We sought the strain along [010] under uniaxial stress at which the transverse strain of CuRh (Pmma) reaches −0.41 % within 0.09 %, using PBE calculations in VASP. Calculations are available only at the following settings: -2.4, -1.2, +1.2 and +2.4 %.

The first setting, −1.2 %, gives a value of 0.51 %.

It is known that a crystal that is stretched in one direction usually shrinks across it. As the value so far was too high, the search moved to +2.4 %, where the result was −0.92 %.

The straight line through the last two points meets the target at roughly +1.1 %. We therefore ran +1.2 %, the nearest available setting, and obtained −0.43 %.

The tolerance is thus satisfied, and the search terminates after three runs.

For reference, all calculations are collected below in the sequence in which they were carried out.

```
strain (%),transverse strain (%)
-1.2,0.51
2.4,-0.92
1.2,-0.43
```